Among 9 bismuth-doped crystals, one with a change in volume per atom of 1.21 % within 0.10 % is the goal. We compute the change in volume per atom candidate by candidate with PBEsol in GPAW.

Earlier calculations supply the distance to the site's neighbours for all candidates, and the table below lists them.

<table>
<tr><th>candidate</th><th>crystal structure</th><th>defect</th><th>mean distance to neighbours (Å)</th></tr>
<tr><td>Ge4TeSe3</td><td>R3m</td><td>Bi-doped, cell of 32 atoms</td><td>2.87</td></tr>
<tr><td>Si3N4</td><td>I-43d</td><td>Bi-doped, cell of 28 atoms</td><td>2.16</td></tr>
<tr><td>Ag2Te</td><td>P2_1/c</td><td>Bi-doped, cell of 24 atoms</td><td>2.95</td></tr>
<tr><td>TaNbW2C4</td><td>P3m1</td><td>Bi-doped, cell of 32 atoms</td><td>2.41</td></tr>
<tr><td>Ti2TaSi3C6</td><td>P3m1</td><td>Bi-doped, cell of 36 atoms</td><td>2.27</td></tr>
<tr><td>Cd3TeSeS</td><td>P3m1</td><td>Bi-doped, −1.5% biaxial strain in the (0001) plane, cell of 24 atoms</td><td>2.81</td></tr>
<tr><td>SiGe</td><td>Cm</td><td>Bi-doped, cell of 32 atoms</td><td>2.67</td></tr>
<tr><td>Si3GeC2</td><td>P3m1</td><td>Bi-doped, cell of 24 atoms</td><td>2.32</td></tr>
<tr><td>CdSnS3</td><td>R32</td><td>Bi-doped, cell of 30 atoms</td><td>2.74</td></tr>
</table>

The search draws on a trend among bismuth-doped crystals: in earlier results, those with a larger distance to the site's neighbours mostly show a smaller change in volume per atom. The first candidate is Bi-doped TaNbW2C4, and its change in volume per atom is 3.06 %. To bring the result down, the next candidate is Bi-doped CdSnS3, whose distance to the site's neighbours of 2.74 Å is larger. It gives 1.55 %. A linear estimate calls for a distance to the site's neighbours of about 2.81 Å. The nearest candidate still untried is Bi-doped Cd3TeSeS, at 2.81 Å, and its result is 0.97 %. After three runs, the search ends without a match. The results so far and the guiding rule place the wanted crystal at a distance to the site's neighbours between 2.74 Å and 2.81 Å, yet none of the untried candidates falls in that range. The closest result belongs to Bi-doped Cd3TeSeS, at 0.97 %.